I wanted to find the biaxial strain in the (100) plane at which ZrTiO4 (Cmmm) has a minimum direct gap of 2.19 eV, give or take 0.01 eV, and used LDA in CP2K to get there. Keep in mind that I can only compute at -1.6, -0.8, 0, +0.8 and +1.6 %.

I started at +1.6 % and got 2.16 eV. A run at one limit of the range gave a value that is too low. The search can only move inward from there. Next comes +0.8 %, with a result of 2.19 eV. That is within the tolerance, so I stopped there.